### Setting the density of Ga4Sb3P (P-43m) by varying the share of Ga replaced by Al

We determine the share of Ga replaced by Al at which Ga4Sb3P (P-43m) has a density of 4.14 g/cm³. The tolerance is 0.06 g/cm³. Calculations use optB88-vdW as implemented in CP2K 2026.2. Calculations are available only at 0, 25, 50, 75 and 100 %.

At 50 %, the first calculation yields 4.42 g/cm³. This value is too high. One run does not show the direction, so we try 25 %. It gives 4.72 g/cm³. We draw a straight line through the last two results. It reaches the target at about 73 %. At 75 %, the nearest option, we obtain 4.11 g/cm³. It matches 4.14 g/cm³ within the tolerance. The search ends after three runs.